# Search among crystals that contain silicon for a target band gap

Which of 11 crystals that contain silicon has a band gap of 0.7 eV, within 0.1 eV? Band gap is calculated for one candidate at a time with AM05 in Quantum ESPRESSO. Values of the formation energy, known from earlier calculations, are:

| candidate | formation energy (eV/atom) |
|---|---|
| Si5GeN8 (F-43m) | -0.9224 |
| HfSi5N8 (F-43m) | -1.0053 |
| RuSi (P2_13) | -0.7432 |
| TiSiC2 (P6_3mc) | -0.0688 |
| Si3N4 (Fd-3m) | -1.0747 |
| Ir3Si (Cu3Au type) | -0.2038 |
| TiWSi2Ge2 (F222) | -0.3943 |
| RuSi (rock salt) | -0.0044 |
| RuSi (NiAs type) | -0.4379 |
| HfSiC2 (P6_3mc) | 0.0051 |
| Zr2RuSi (P6_3/mmc) | -0.2617 |

Earlier results for crystals that contain silicon show that those with a higher formation energy mostly have a smaller band gap. This guides the choice of candidates. Ir3Si is calculated first. Result: 0.0 eV. Too low. Next candidate with a lower formation energy: TiWSi2Ge2 (-0.3943 eV/atom), result 0.0 eV. This is too low, so a crystal with a lower formation energy is next: RuSi (P2_13), with -0.7432 eV/atom. It gives 0.2 eV. The result falls short of the target. The next choice, Si5GeN8, has a lower formation energy of -0.9224 eV/atom and gives 3.4 eV. No untried candidate has a formation energy in the interval from -0.9224 eV/atom to -0.7432 eV/atom, which is where the results so far and the search rule place the wanted crystal. The search therefore ended without finding it. The closest result was 0.2 eV, obtained for RuSi (P2_13).